**Finding a crystal with a specified maximum zone-centre phonon frequency without LO shift among crystals that contain arsenic**

The goal is a crystal with a maximum zone-centre phonon frequency without LO shift of 754.3 cm⁻¹, within 20.0 cm⁻¹. The candidates are 8 crystals that contain arsenic. We compute them one after another with PET-MAD-S 1.6 in UPET.

The table gives the mean nearest-neighbour distance of the candidates, taken from earlier calculations.

| candidate | structure | mean nearest-neighbour distance (Å) |
|---|---|---|
| Ga4SbAsP2 | Pmm2 | 2.43 |
| B4SbAs2P | R3m | 2.05 |
| CdPtAs2 | R3m | 2.45 |
| GaIn2As2N | I-4m2 | 2.34 |
| Al3B2Sb3As2 | R3m | 2.37 |
| Al3AsP2 | Pmm2 | 2.39 |
| Au3AsSe4 | I-42m | 2.51 |
| Nb3AsP2 | Cm | 2.55 |

Previous results on crystals that contain arsenic indicate that the maximum zone-centre phonon frequency without LO shift is mostly lower where the mean nearest-neighbour distance is larger. The search relies on this trend.

The first candidate is GaIn2As2N. Its maximum zone-centre phonon frequency without LO shift comes out as 422.1 cm⁻¹.

Since the value is below the target, we try B4SbAs2P, with a smaller mean nearest-neighbour distance of 2.05 Å. This gives 745.7 cm⁻¹.

This lies within the tolerance, so this crystal is the one looked for.